Screening crystals of space group P-3m1 for a target density

The task is to identify, among 13 crystals of space group P-3m1, a crystal whose density equals 9.679 g/cm³ within 0.300 g/cm³. Calculations are performed with PET-OMat-S in UPET for one candidate at a time. To guide the search, we use the mean atomic mass, which is known for each candidate and is shown below.

```
candidate    mean atomic mass (u)
RuOs                       145.65
Ti4Sn2CN                    56.86
Ti4Mo2BN                    51.02
Ni3CuAu2Sn6                112.15
HgSnPb4S6                  111.70
Ta2NbC3                     81.81
ZrNbN2                      53.04
LaIn2BiO6                   67.35
Sc5FeN6                     30.39
Nb2Te                      104.47
CaMg2Sb2                    66.44
HfNbAlC                     77.60
HfTi2CN2                    52.37
```

Earlier results for crystals of space group P-3m1 show that those with a higher mean atomic mass mostly also have a higher density, and this guides the choice of the next candidate.

As the first candidate we take Nb2Te. Its density comes out at 8.443 g/cm³. Since the result lies below the target, we turn to a crystal with a higher mean atomic mass, namely Ni3CuAu2Sn6 at 112.15 u. It gives 9.555 g/cm³. That agrees with the target of 9.679 g/cm³ closely enough, so this is the crystal in question, and the search stops.